## Crystals that contain sulfur: search by density of states near the Fermi level

Among 9 crystals that contain sulfur, one with a density of states near the Fermi level of 0.36 states/eV per atom (tolerance 0.01 states/eV per atom) is wanted. Candidates are calculated singly with r2SCAN in Quantum ESPRESSO 7.5. Structure relaxation was done earlier, with rev-vdW-DF2.

For all candidates, the mean atomic mass is known in advance:

```
candidate  structure  mean atomic mass (u)
NbReS4         P-6m2                 67.89
ZrMoS4          P2/m                 52.57
NbMoS4         P-6m2                 52.85
CrS2       CdI2 type                 38.71
NbWS4          P-6m2                 67.50
VS2        CdI2 type                 38.35
ReWS4          P-6m2                 83.05
TaCrS4         P-6m2                 60.20
TiNbS4         P-6m2                 44.84
```

Among crystals that contain sulfur, a higher mean atomic mass has mostly gone with a lower density of states near the Fermi level in earlier results. The search uses this to pick candidates. The first candidate is CrS2, with a density of states near the Fermi level of 0.48 states/eV per atom. That is too high, so a crystal with a higher mean atomic mass comes next: ZrMoS4, with a mean atomic mass of 52.57 u. It gives 0.61 states/eV per atom. The result for ZrMoS4 moved away from the target, against the rule of thumb, so the mean atomic mass is not all that counts. Since the value is too high, we choose ReWS4, whose mean atomic mass is higher at 83.05 u. The result is 0.36 states/eV per atom. This crystal meets the target of 0.36 states/eV per atom within tolerance, so the search stops.